Finding the share of Sb replaced by As that gives InSb (zinc blende) a desired mean nearest-neighbour distance

At which share of Sb replaced by As does the mean nearest-neighbour distance of InSb (zinc blende) come to 2.73 Å, within 0.01 Å? We settle this by calculations with PBE in CP2K. Calculations are available only at the following settings: 0, 25, 50, 75 and 100 %.

The first run, at 50 %, gives 2.76 Å. The value is too high, and the direction to move is not yet known, so a second run follows at 100 %. It yields 2.69 Å. From a linear estimate based on the last two runs, the target should be reached near 71 %. The closest setting we can use is 75 %, and it yields 2.73 Å. Since this agrees with 2.73 Å within the tolerance, the search is complete after three runs.